**Matching a target minimum direct gap among crystals that contain arsenic**

The question is which of 12 crystals that contain arsenic has a minimum direct gap of 2.62 eV, within 0.06 eV. To answer it, the minimum direct gap is calculated with RPBE in SIESTA, one candidate after the other. Structural relaxation was done beforehand, with PBEsol.

The table below lists the mean atomic mass of each candidate, which is already known.

| candidate | mean atomic mass (u) |
|---|---|
| Al2AsP (R3m) | 39.96 |
| Hg3AsSe4I (P6_3mc) | 124.39 |
| BaLa3As3S (P-6m2) | 101.36 |
| LiAsO3 (R-3c) | 25.97 |
| AlGa2SbAs2 (Imm2) | 73.01 |
| SrLa3As3S (P-6m2) | 95.15 |
| Al4Ga4As5P3 (Pm) | 53.40 |
| Al3As2P (I-4m2) | 43.63 |
| Al2Ga5As6P (R3m) | 63.08 |
| AlGa5As6 (P31m) | 68.76 |
| CaLa3As3S (P-6m2) | 89.20 |
| AlGa6As4P3 (R3m) | 59.85 |

Within crystals that contain arsenic, those with a higher mean atomic mass have mostly shown a smaller minimum direct gap in earlier results, and this guides the search.

First in line is AlGa5As6, with a calculated value of 0.88 eV.

The value falls short of the target, so the next choice is LiAsO3, whose mean atomic mass is lower at 25.97 u. Its result is 2.58 eV.

This crystal is the one that was looked for, and the search ends here.